Which of 11 crystals of space group Im-3m has a transverse speed of sound of 4.222 km/s, within 0.040 km/s? The transverse speed of sound is calculated for one candidate at a time with PET-OMat-S in UPET.

The mean nearest-neighbour distance of each candidate is known from previous calculations:

| candidate | mean nearest-neighbour distance (Å) |
|---|---|
| Al3InNi4 | 2.56 |
| Ga4FeIr3 | 2.62 |
| Li4Mg3Bi | 2.98 |
| Al12CuPt3 | 2.76 |
| Ta3Mo5 | 2.78 |
| Cs4CdPb3Br12 | 3.16 |
| La4Al3FeO12 | 2.06 |
| Zn4Ni | 2.40 |
| Ti4Ni7Ge6 | 2.48 |
| Hf3VCo4 | 2.69 |
| Li4Pt | 2.52 |

Among crystals of space group Im-3m, a larger mean nearest-neighbour distance mostly goes with a lower transverse speed of sound, according to earlier results. The search uses this.

1. First calculated: Ga4FeIr3, at 2.454 km/s.
2. The result falls short of the target. Next is a crystal with a smaller mean nearest-neighbour distance, La4Al3FeO12 (2.06 Å), which gives 4.216 km/s.

This crystal meets the criterion, so no further candidates are checked.